Target band gap for GaP (zinc blende): search over shear strain between [110] and [001]

For GaP (zinc blende), the shear strain between [110] and [001] giving a band gap of 1.410 eV within 0.020 eV is located by calculations with PBEsol in VASP. Runs can be performed at 0, +1.5, +3 and +4.5 %, and at no other setting.

The first run, at 0 %, gives 1.456 eV. The first run used the extreme setting at one end of the available range, and its value was already too high. Only settings on one side of it could therefore bring the value down, and the next run used +3 %, which gave 1.279 eV. The target lies between the results at 0 % and +3 %, so the next run is at +1.5 %, between the two. It gives 1.380 eV. The target of 1.410 eV falls between the results for 0 % and +1.5 %, which are neighbouring settings. Both results miss it by more than the tolerance. The nearest is +1.5 %, which gives 1.380 eV. On a straight line between the two, the target corresponds to roughly +0.9 %.